We search 11 crystals that contain oxygen for an onset of strong absorption of 2.98 eV. The tolerance is 0.20 eV. Candidates are calculated one at a time with mBJ in VASP. Before these calculations, all structures had been relaxed with HSE06. For each candidate, earlier calculations provide the band gap. These values are collected below.

```
candidate         structure  band gap (eV)
Mg5HgO6               P-6m2            0.9
Ti2SnPbO6              I4mm            1.7
GeSiO3     cubic perovskite            3.3
Sc2Ge2O7               C2/m            5.8
LaInO3     cubic perovskite            1.8
MgSiO3                  R-3            8.2
GeCO4                   I-4            7.5
HfGeO3     cubic perovskite            2.4
PbTiO3                 P4mm            2.6
Mg5CdO6               P-6m2            3.4
ZrGeO3     cubic perovskite            2.3
```

We know something from earlier results. In crystals that contain oxygen, the onset of strong absorption is mostly higher when the band gap is larger. The search uses this.

We calculate PbTiO3 first. Its onset of strong absorption is 3.94 eV. The result is too high. Ti2SnPbO6 has a smaller band gap, namely 1.7 eV. It comes out at 2.89 eV. This is the crystal we were looking for. Its result matches the target, 2.98 eV.